The target is an elastic constant C11 of 94.20 GPa within 5.00 GPa. Candidates are 11 crystals of space group P3m1 that contain tin, calculated successively with GFN1-xTB in tblite 0.8.0. From earlier calculations, the candidates have the following volumes per atom:

```
candidate,volume per atom (Å³)
Si2Ge4SnPb,26.87
Si4Ge3Sn5,27.13
Si2Ge3Sn,24.71
SiGeSn2,27.64
Si5Ge2SnC4,15.06
Ge3Sn4Pb,30.49
SiGe7Sn4,26.66
Ge5Sn7,29.63
Si6Ge9Sn,23.75
Si7SnC8,11.52
Si2Sn,25.19
```

Earlier results for crystals of space group P3m1 that contain tin show that a larger volume per atom mostly goes with a lower elastic constant C11, which guides the choice.

Si5Ge2SnC4 is tried first, with an elastic constant C11 of 210.47 GPa.

The value is too high. Si6Ge9Sn, with a larger volume per atom (23.75 Å³), gives 115.63 GPa.

A linear estimate places the target near a volume per atom of 25.71 Å³. The closest remaining candidate, Si2Sn at 25.19 Å³, yields 107.93 GPa.

Linear estimation suggests a volume per atom of about 27.76 Å³. Among those left, SiGeSn2 (27.64 Å³) is closest, with a result of 94.46 GPa.

With this result, the crystal matching 94.20 GPa is found.